### The thickness of a film with (10-10) faces at which Ca2HN (P-3m1) reaches a set ionisation energy

At which thickness of a film with (10-10) faces does the ionisation energy of Ca2HN (P-3m1) come to 1.988 eV, within 0.030 eV? The search answers this with PBEsol calculations in GPAW. Calculations are available only at 6, 9, 12 and 15 Å.

Run 1 is at 6 Å and gives 3.556 eV. A value that is too high came from the first run. That run used a setting at the end of the range. The remaining candidates all lie on one side. 12 Å comes next. The result is 2.057 eV. The last step went the right way but not far enough. The next run is at 15 Å, further on. It gives 1.987 eV. The result at 15 Å, 1.987 eV, meets the target. No further run is needed.